The question is simple: for which pressure does the lattice parameter b of ScAlGaInAs4 (Pm) come to 4.0872 Å, within a margin of 0.0020 Å? Calculations with PET-OMAD-S in UPET supply the answer. The choice is limited, as the calculations can be carried out only at 0, 0.5, 1 and 2 GPa.

A first calculation at 0 GPa comes out at 4.1129 Å. At this point the value is too high. It is well established that pressure usually shortens the lattice parameters, so 0.5 GPa is the sensible next step. It gives 4.1002 Å. A straight line through the last two runs reaches the target at about 1.01 GPa. The nearest available setting is 1 GPa, which gives 4.0881 Å. Close enough to the target of 4.0872 Å, that result ends the search.

Below, the runs are listed one by one, in the same order as they were performed.

```
pressure (GPa)   b (Å)
0               4.1129
0.5             4.1002
1               4.0881
```